TiSiC2 (P6_3mc): adjusting biaxial strain in the (0001) plane to reach a required maximum zone-centre phonon frequency without LO shift

We seek the biaxial strain in the (0001) plane for which the calculated maximum zone-centre phonon frequency without LO shift of TiSiC2 (P6_3mc) equals 813.18 cm⁻¹ within 2.00 cm⁻¹. All runs use PBEsol in Quantum ESPRESSO 7.5. The admissible settings are -1.5, 0, +1.5 and +3 %, and no values between them are computed.

The first run, at 0 %, gives 799.48 cm⁻¹. The target is higher than this. A second run, at −1.5 %, is needed to see in which direction to proceed, and it gives 813.35 cm⁻¹. This is within the tolerance, so the search ends. Linear interpolation between the runs places the exact value 813.18 cm⁻¹ at roughly −1.48 %.